Crystal selection by electron affinity among films that contain oxygen

Target: electron affinity of 4.41 eV, tolerance 0.20 eV. Candidates: 11 films that contain oxygen. Method: vdW-DF-cx. Program: SIESTA. Calculations are made one candidate at a time.

For each candidate, the mean nearest-neighbour distance from earlier calculations is as follows.

```
candidate          crystal structure    film  mean nearest-neighbour distance (Å)
InCuO2(11-20)                    R3m   7.0 Å                               1.9836
TiO2(100)                       C2/m  17.6 Å                               1.8519
HfO2(100)                   P4_2/nmc   5.3 Å                               2.0667
Sr2ZnCu2S2O2(100)             I4/mmm   7.9 Å                               2.2501
Li2O(111)               antifluorite  13.4 Å                               2.0341
ZrO2(010)                     P2_1/c  10.5 Å                               2.0445
SnO2(001)                     rutile   6.4 Å                               2.0271
GeO2(100)                   P4_32_12   5.0 Å                               1.7944
SiGeO4(010)                     Cmmm   9.3 Å                               1.8179
TiSiO4(010)                     Cmmm   6.3 Å                               1.7940
MgO(001)                   rock salt   8.4 Å                               2.1231
```

Among films that contain oxygen, a larger mean nearest-neighbour distance has mostly gone with a smaller electron affinity in earlier results. The next candidate is chosen on this basis.

Candidate 1: SiGeO4(010). Calculated electron affinity: 5.99 eV. The value is too high. InCuO2(11-20), with its larger mean nearest-neighbour distance of 1.9836 Å, is calculated next and yields 4.55 eV. The result agrees with the target of 4.41 eV within the tolerance. This crystal is therefore the one sought, found after two runs.